The aim is to find the biaxial strain in the (0001) plane at which the minimum direct gap of Y3Sc2AlN6 (P3m1) reaches 0.91 eV, within 0.01 eV. This is determined by a series of PBE calculations in GPAW 26.7.0. Calculations are available only at the following settings: -3, -2, -1 and 0 %.

The first run, at -2 %, gives 0.83 eV. The value is too low. Since one run alone does not indicate the direction, a further calculation is performed at -3 %. It yields 0.74 eV. The last two results, joined by a straight line, point to about -1.1 %. Calculation at the nearest available setting, -1 %, returns 0.92 eV. This is within the tolerance around the target, and no further runs are needed. The search required three runs in total.

The following table summarises all runs in the sequence in which they were performed.

<table>
<tr><th>strain (%)</th><th>minimum direct gap (eV)</th></tr>
<tr><td>-2</td><td>0.83</td></tr>
<tr><td>-3</td><td>0.74</td></tr>
<tr><td>-1</td><td>0.92</td></tr>
</table>